This search looks for the biaxial strain in the (001) plane that gives KI (CsCl type) a minimum direct gap of 4.03 eV ± 0.02 eV. The runs are made with LAK in VASP. The available settings are limited to 0, +1, +2 and +3 %.

At 0 %, the first calculation gives 4.39 eV. The first run used an end setting. Its result is too high. So the remaining candidates all lie on one side. The run at +1 % comes next. It yields 4.30 eV.

The result is still short of the target, though it moved the right way. The next run, at +3 %, gives 4.03 eV. This is within the tolerance. The search ends.